**Finding the shear strain between [0001] and [1-100] that gives GeSnTeSe (R3m) the wanted minimum direct gap**

This section asks which shear strain between [0001] and [1-100] gives GeSnTeSe (R3m) a minimum direct gap of 0.292 eV, within 0.008 eV. Each run is a PBEsol calculation in the unnamed plane-wave code. The geometries were taken from an earlier relaxation carried out with PBE. The choice is restricted to the settings 0, +1.12, +2.25 and +3.38 %, since runs are possible at these values only.

A first calculation at 0 % yields 0.396 eV. Next came +1.12 %, which gave 0.343 eV. It was chosen because the first run, made at the outermost setting, had produced a value that was too high, leaving only the settings on one side. A linear estimate from the last two results puts the target near +2.2 %. We therefore run at +2.25 %, the closest available setting, and obtain 0.293 eV. This meets the tolerance, and the search ends here, having taken three runs in total.